Which of 10 crystals of space group P1 has a band gap of 2.507 eV, within 0.200 eV? The band gap is calculated with HSE06 in the unnamed code, one candidate at a time. All crystal structures are those relaxed with PBEsol before the present runs. Each candidate with its known mean atomic mass:

| candidate | mean atomic mass (u) |
|---|---|
| MgZnSn6O8 | 58 |
| ScAlGa2O6 | 31 |
| YAl6GaIn4N12 | 39 |
| Al2GaInS5O | 41 |
| LaYSiGeO7 | 40 |
| Ge2Se3S | 69 |
| Al3Ga2InAs2P4 | 51 |
| LuScSiGeO7 | 39 |
| Ge6Se7S5 | 64 |
| SiGeSnO6 | 35 |

In earlier results for crystals of space group P1, those whose mean atomic mass is higher mostly have a smaller band gap. The selection follows this rule, restricted to crystals of space group P1.

First candidate: LaYSiGeO7, giving 6.132 eV. The next candidate, Ge2Se3S, has a higher mean atomic mass of 69 u and gives 2.576 eV. This matches the target of 2.507 eV within the tolerance, so the crystal is the one looked for.